Goal: find, among 12 crystals of space group P-43m, one with an entropy at 298 K of 28.2 J/(K·mol of atoms) (±0.7 J/(K·mol of atoms)). Each candidate is calculated in turn with PBEsol in VASP 6.6.1. The volume per atom of every candidate is already known from previous calculations:

| candidate | volume per atom (Å³) |
|---|---|
| Zn4SO3 | 13.436 |
| AlIn3Sb4 | 33.175 |
| KNa7Se4 | 27.292 |
| Lu3YPt4Sb4 | 22.597 |
| Zn4SeO3 | 14.028 |
| Hg4SeS3 | 26.367 |
| Na7LiS4 | 22.046 |
| Nb4Fe3RuSb4 | 17.567 |
| Zn4TeO3 | 15.031 |
| B4AsN3 | 7.680 |
| TaNb3Ru4Sb4 | 19.125 |
| Y3ScNi4Bi4 | 21.229 |

The choice uses a trend from earlier results for crystals of space group P-43m: where the volume per atom is larger, the entropy at 298 K is mostly higher too.

The first candidate is TaNb3Ru4Sb4, with an entropy at 298 K of 30.8 J/(K·mol of atoms). Too high. A smaller volume per atom should help, so Nb4Fe3RuSb4 (17.567 Å³) comes next and yields 28.5 J/(K·mol of atoms). So this one matches 28.2 J/(K·mol of atoms), and the search ends here.